For KF (rock salt), the thickness of a film with (110) faces is sought at which the mean nearest-neighbour distance comes to 2.57 Å, with a tolerance of 0.01 Å. Each run is a PBEsol calculation in the unnamed code. Calculations are available only at 3.8, 9.4, 15 and 20.6 Å.

At 3.8 Å, the starting point, the value is 2.46 Å.

A value that is too low at the extreme setting of the range leaves only one direction open. The search continued with 9.4 Å and obtained 2.57 Å.

The search ends at 9.4 Å with a value of 2.57 Å, which lies within the tolerance.